Which of 11 crystals of four elements has a formation energy of -1.2393 eV/atom, within 0.0700 eV/atom? The formation energy is calculated with PBE in Quantum ESPRESSO 7.5, one candidate at a time. The table gives the mean atomic mass, already known, for every candidate.

```
candidate           mean atomic mass (u)
ZrTiCrN3 (P3m1)                    38.85
Sc2GaInO6 (P-6m2)                  37.04
Zr2Ti2NbN5 (C2/m)                  44.11
NbAlPb2O6 (I4mm)                   63.03
Zr2HfAl3Ni3 (Amm2)                 68.66
VCoNi3Mo (C2)                      63.65
Al4GaIn2P7 (Imm2)                  44.58
ScAlIn2N4 (I-42m)                  44.70
SrGeTeS6 (P312)                    53.36
YSc3Ga3N7 (I4mm)                   37.93
YSc2GaN4 (P4mm)                    38.07
```

Within crystals of four elements, mean atomic mass and formation energy mostly rise together in earlier results, with a higher mean atomic mass giving a higher formation energy. This guides which candidate comes next.

The first candidate is SrGeTeS6, and its formation energy comes out as -0.3515 eV/atom. Since the value is too high, ZrTiCrN3 follows, with its lower mean atomic mass of 38.85 u. The result is -1.2732 eV/atom. This crystal is the one that was looked for, so the search ends here.